# Progress on adjusting thickness of a film with (10-11) faces to bring the mean nearest-neighbour distance of Ca2P (R-3m) to a target value

For Ca2P (R-3m), the task is to tune the thickness of a film with (10-11) faces until the mean nearest-neighbour distance is 2.798 Å, within 0.004 Å. Each setting is calculated with PET-MAD-S 1.6 in UPET. The setup allows runs at 3.5, 7.1, 10.6 and 14.2 Å only, and nothing in between.

A first run at 10.6 Å yields 2.786 Å. The result falls short of the target, but one run alone cannot show which way to move. We therefore ran 7.1 Å, which gives 2.757 Å.

The last step went the wrong way, so the next run is at 14.2 Å, on the other side. It gives 2.798 Å. The value is within the tolerance, and we stopped the search at this point, after three runs in total.